# The density of YAl8Fe4 (I4/mmm) as a function of biaxial strain in the (001) plane

We look for the biaxial strain in the (001) plane at which the density of YAl8Fe4 (I4/mmm) reaches 4.74 g/cm³, within 0.01 g/cm³, using PET-OMat-S in UPET 0.3.1. Runs can only be done at -1.6, -0.8, 0, +0.8 and +1.6 %.

We start at 0 % and obtain 4.62 g/cm³.

So far the result is too low. Given that stretching a crystal usually lowers its density, -1.6 % is the natural next step, and it gives 4.74 g/cm³.

That is close enough to the target of 4.74 g/cm³, and the search stops here.